I want the density of Ti3SbO2 (P-3m1) to come to 6.467 g/cm³, within 0.020 g/cm³, and I search for the pressure that achieves this with r2SCAN calculations in VASP. Keep in mind that the calculations cover just 0, 3, 6, 9 and 12 GPa. Values in between were not computed.

I begin with 0 GPa, which yields 6.367 g/cm³. The current result is too low. I use the fact that pressure raises the density to choose the side, and run 6 GPa. The result is 6.582 g/cm³. By a straight line through the two most recent points, the target lies at about 2.8 GPa. At 3 GPa, the closest setting I can use, I get 6.478 g/cm³. The result lies within the tolerance, so I am done after three runs.